Search over strain along the line at right angles to a shortest lattice vector under uniaxial stress for a target band gap in GaS (single layer)

Calculations with PBE in VASP were run to find the strain along the line at right angles to a shortest lattice vector under uniaxial stress that brought the band gap of GaS (single layer) to 2.24 eV within 0.01 eV. Runs were restricted to -0.8, 0, +0.8 and +1.6 %.

The starting point was 0 %. The result was 2.41 eV. The result exceeded the target, and a single run did not show which way to go. A second run at +1.6 % gave 2.25 eV. This was within the tolerance, and the search ended after two runs.